Which biaxial strain in the (0001) plane gives MgZnO2 (P3m1) a mean nearest-neighbour distance of 1.962 Å, within 0.001 Å? This is found by calculation, with PBEsol in VASP 6.6.1. Calculations are limited to -2.25, -1.5, -0.75 and 0 %.

First run at 0 %: the result is 1.973 Å. The value so far is too high. Since stretching a crystal usually moves its atoms apart, the next setting is −0.75 %, on the side this points to. It gives 1.968 Å.

Drawing a straight line through the last two results puts the target near −1.65 %. At −1.5 %, the nearest available, the value is 1.962 Å. This lies close enough to the target of 1.962 Å, and the search stops after three runs.

All runs described above, in the order they were made:

```
strain (%)  mean nearest-neighbour distance (Å)
0                                         1.973
−0.75                                     1.968
−1.5                                      1.962
```